For TiC (rock salt), we searched for the pressure that brings the lattice parameter a to 4.248 Å, allowing a deviation of 0.002 Å, using PBEsol as implemented in Quantum ESPRESSO. Runs are available at 0, 3, 6 and 9 GPa and at no other settings.

A first run at 0 GPa returns 4.293 Å. The value so far is too high. Since pressure usually shortens the lattice parameters, the next run moved to 3 GPa, which gave 4.277 Å. From a straight line through the last pair of results, the target should be reached near 8.4 GPa. The nearest setting available to us is 9 GPa, and it yields 4.248 Å. That result lies within the tolerance, and no further runs were needed. The search took three runs in total.